The aim is to find the share of S replaced by Se at which the lattice parameter a of K2S3 (Cmc2_1) reaches 7.336 Å, within 0.020 Å. Calculations with PBEsol in the unnamed code are used to answer this. Runs can be carried out at 0, 33.3, 50, 83.3 and 100 %, and at no other settings.

For the first run, at 33.3 %, the value obtained is 7.230 Å. With the result below the target and no direction yet known, a second run at 0 % is needed. It gives 7.164 Å. A linear estimate based on the last two results gives about 87 %. At 83.3 %, the nearest available setting, the value is 7.428 Å. According to a linear estimate from the last two runs, the target lies at about 54 %. A run at the nearest available setting, 50 %, gives 7.336 Å. This lies within the tolerance, and the search ends.